## Selection of a crystal with a required band gap from crystals of three elements

The question addressed here is which of 11 crystals of three elements reaches a band gap of 0.816 eV, with a tolerance of 0.100 eV. It is answered by calculating the band gap with PW91 in GPAW, candidate by candidate. All structures used here were previously relaxed with LDA. The mean atomic mass of each candidate is already known and is listed below.

```
candidate              mean atomic mass (u)
Si3Pb3C2 (P3m1)                       91.23
Ni3Ag3Sn2 (Pmm2)                      92.14
GePbO4 (Pmn2_1)                       57.30
TiWO5 (I4mm)                          44.53
Li8SnO6 (P6_3cm)                      18.01
InIrBi (half-Heusler)                172.01
HfTiC2 (P6_3mc)                       62.59
WMoSi4 (P4/mmm)                       65.36
Hf2Al3Au (R-3m)                      105.82
LaLuO3 (P3m1)                         72.38
ZnCdSe2 (R3m)                         83.93
```

Among crystals of three elements, earlier results indicate that a higher mean atomic mass mostly goes with a smaller band gap. The choice of candidates follows this trend. The initial calculation, for HfTiC2, returns 0.536 eV. This lies below the target. With its lower mean atomic mass of 44.53 u, TiWO5 is calculated next and gives 0.760 eV. The result is within the tolerance, and the search ends with this crystal.